**Finding the strain along [110] under uniaxial stress that gives Sr2HfNbO6 (P4/mmm) its wanted volume per atom**

This search asks at which strain along [110] under uniaxial stress Sr2HfNbO6 (P4/mmm) reaches a volume per atom of 13.947 Å³, within 0.009 Å³. SIESTA 5.4.2 with PBE supplies the values. Only the settings 0, +0.75, +1.5 and +2.25 % are available for a run, and the search stays within them.

The first run, at 0 %, gives 13.818 Å³.

The current result is too low. Since stretching a crystal usually gives it more volume, the next run moves to +1.5 %, which gives 13.944 Å³.

This meets the target of 13.947 Å³ within the tolerance, after two runs in total.